## The minimum direct gap of MgZn3O4 (P3m1) as a function of biaxial strain in the (11-20) plane: search for the target value

Sought is the biaxial strain in the (11-20) plane at which MgZn3O4 (P3m1) has a minimum direct gap of 1.703 eV, within 0.001 eV. Calculations with PBEsol+U in VASP are used. Structures relaxed beforehand with PBEsol were used. The settings available for runs are limited to -2.4, -1.2, 0, +1.2 and +2.4 %.

The calculation at 0 % yields 1.698 eV. Too low. A second run at +1.2 % is needed to establish the direction and gives 1.607 eV.

Going the other way, a run at -1.2 % gives 1.703 eV. Since the target is reached within the tolerance, the search is complete.